The task is to tune the pressure for Mg2CdAg (Heusler) until its mean nearest-neighbour distance is 2.8298 Å, give or take 0.0080 Å. Each run is a PET-MAD-S 1.6 calculation in UPET. The setting is limited to a fixed set. It can take 0, 2, 4 and 8 GPa, and nothing in between.

Starting at 0 GPa gives 2.9142 Å.

So far the value is too high. Physics helps here: pressure usually brings the atoms closer together. The next run therefore uses 4 GPa and gives 2.8571 Å.

The direction is right, so we keep going. At 8 GPa, the result is 2.8150 Å.

Result: no setting works. 4 GPa and 8 GPa sit next to each other and bracket 2.8298 Å. Neither is close enough. The nearest is 8 GPa at 2.8150 Å. Interpolating linearly between them gives about 6.6 GPa.